The question is at which biaxial strain in the (0001) plane the band gap of AlH3 (R-3c) reaches 2.198 eV, within 0.020 eV. I answered it with PW91 calculations in FLEUR MaX-R8.1. For the structures I used PBE relaxations done in advance, with a different method from the one used here. For this I'm restricted to runs at -2.4, -1.6, -0.8 and 0 %.

I started at −2.4 % and got 2.357 eV.

With the first run placed at one end of the range of settings and its result too high, all remaining candidates lie on a single side. Among them, −0.8 % comes next, and it gives 2.229 eV.

That step went the right way but not far enough, so I went further, to 0 %. It gives 2.148 eV.

Neither −0.8 % nor 0 % is within the tolerance, although 2.198 eV lies between their results and there is no setting in between. −0.8 % is the closest, giving 2.229 eV. Linear interpolation gives about −0.49 % for the target.